The runs below search for the pressure that gives Al2Cu (I4/mcm) a lattice parameter c of 4.7582 Å, allowing 0.0050 Å either way. They were done with PBEsol in the unnamed code. The settings covered by the runs are 0, 2.5, 5 and 7.5 GPa. No other settings can be checked with this data.

The first run, at 0 GPa, gives 4.8293 Å. The value so far is too high. Since pressure usually shortens the lattice parameters, the next run uses 5 GPa, which gives 4.7609 Å. The result is within the tolerance, so the search stops here.